We are looking among 12 films with (11-20) faces for one with a surface energy of 0.9 J/m², give or take 0.1 J/m². Each candidate is calculated separately with PBE in the unnamed code.

Earlier calculations provide the mean nearest-neighbour distance for every candidate, listed in the following table.

\begin{tabular}{lrrr}
\hline
candidate & crystal structure & film & mean nearest-neighbour distance (Å) \\
\hline
Ga3InP4(11-20) & P3m1 & 9.9 Å & 2.382 \\
Cd5SeS4(11-20) & R3m & 4.2 Å & 2.491 \\
Ga5As2P3(11-20) & R3m & 4.0 Å & 2.340 \\
NiAs(11-20) & NiAs type & 5.5 Å & 2.348 \\
KYS2(11-20) & R-3m & 6.1 Å & 2.783 \\
Ga4InSb5(11-20) & R3m & 8.9 Å & 2.697 \\
HgZnTe2(11-20) & R3m & 6.8 Å & 2.686 \\
AlInP2(11-20) & R3m & 4.0 Å & 2.366 \\
K4ZnP2(11-20) & R-3m & 5.7 Å & 2.772 \\
AlInO3(11-20) & R3c & 10.4 Å & 1.922 \\
CoNiAs2(11-20) & P-3m1 & 7.2 Å & 2.323 \\
WO3(11-20) & P6/mmm & 5.0 Å & 1.823 \\
\hline
\end{tabular}

We can use what is known for films with (11-20) faces. In earlier results, those with a larger mean nearest-neighbour distance mostly had a lower surface energy, so that is how we pick.

The first calculation, for WO3(11-20), gives a surface energy of 1.8 J/m². That is too high, so the next pick has a larger mean nearest-neighbour distance: Ga3InP4(11-20), at 2.382 Å. It gives 0.6 J/m². Drawing a line through the last two points, the target sits near a mean nearest-neighbour distance of 2.242 Å. CoNiAs2(11-20) comes closest with 2.323 Å and gives 1.0 J/m². The search stops with this crystal, since it is the one we were looking for.